Using the unnamed code with HSE06, we calculate the band gap of 12 crystals that contain germanium one at a time, until one reaches 3.323 eV within 0.100 eV. Geometries were relaxed with PBE before the runs reported here. Below, every candidate appears with its known mean atomic mass.

| candidate | structure | mean atomic mass (u) |
|---|---|---|
| Ge2Sn3O10 | Cmmm | 44.1 |
| Si3GeSn4O16 | Imm2 | 37.0 |
| Si7Ge5 | P3m1 | 46.6 |
| HfGe3O8 | Immm | 43.7 |
| Cu2GeS3 | Cc | 49.3 |
| Zn4CdGeO6 | Cm | 45.2 |
| Sc2GeTe2S2 | Imm2 | 68.8 |
| GeSn5C4 | I-4 | 71.4 |
| GeAs2Te2S2 | I-4m2 | 77.4 |
| SiGe | Pmma | 50.4 |
| SiGeSn2 | P-4m2 | 84.5 |
| Zr4Pd3PtSi2Ge2 | Pm | 90.1 |

Earlier results for crystals that contain germanium show that those with a higher mean atomic mass mostly have a smaller band gap. This guides the choice of candidates.

We start with Sc2GeTe2S2, which gives 0.793 eV. Since the result falls short, the next pick has a lower mean atomic mass: Si3GeSn4O16 at 37.0 u, yielding 3.318 eV. The search is therefore over: this crystal meets 3.323 eV.